**Finding the biaxial strain in the (001) plane that gives Co2Ir (C2/c) a wanted maximum atomic spin moment**

Using PBE in VASP 6.6.1, the maximum atomic spin moment of Co2Ir (C2/c) is calculated at several values of the biaxial strain in the (001) plane until it comes to 1.41 μB, within 0.01 μB. Possible runs are restricted to the settings -2.25, -1.5, -0.75 and 0 %.

A first calculation at -1.5 % gives 1.47 μB.
Too high. One run alone does not tell which way to move, so a second run follows at -2.25 %, giving 1.42 μB.
That is close enough to the target 1.41 μB, and the search ends after two runs.